Finding the biaxial strain in the (0001) plane that gives ZnSiN2 (R3m) a chosen strain normal to the plane

We want to find the biaxial strain in the (0001) plane at which the strain normal to the plane of ZnSiN2 (R3m) comes to 0.40 %, to within 0.09 %, and use SevenNet-l3i5+D3(BJ) calculations in SevenNet 0.13.0 for this purpose. It is worth keeping in mind that the runs are limited to a fixed set of settings, namely -1.5, -0.75, +0.75 and +1.5 %.

The search begins at +0.75 %, where the value is −0.43 %. As a crystal that is stretched in a plane usually gets thinner across it, and the present value is too low, the search moves towards −1.5 %. With this setting we obtain 0.86 %. Drawing a straight line through the last two results, we expect the target near −0.70 %. We run the closest available setting, −0.75 %, and obtain 0.43 %. The result therefore meets the target of 0.40 % within the tolerance, and we end the search.